# On the share of Se replaced by Te required for a given lattice parameter a of Ta3CrSe8 (single layer)

This problem asks for the share of Se replaced by Te that brings the lattice parameter a of Ta3CrSe8 (single layer) to 3.388 Å, within 0.007 Å. Each run is an LDA calculation in the unnamed plane-wave code. Runs are possible at 0, 37.5, 50, 87.5 and 100 %, and at no intermediate or other setting.

Starting at 87.5 %, the calculation gives 3.520 Å. The result lies above the target, and one run alone does not indicate the direction of change. A second run at 37.5 % gives 3.410 Å. The last step went in the right direction but not far enough, so the next run is made further on, at 0 %. It gives 3.392 Å. This result is acceptable within the tolerance, which ends the search.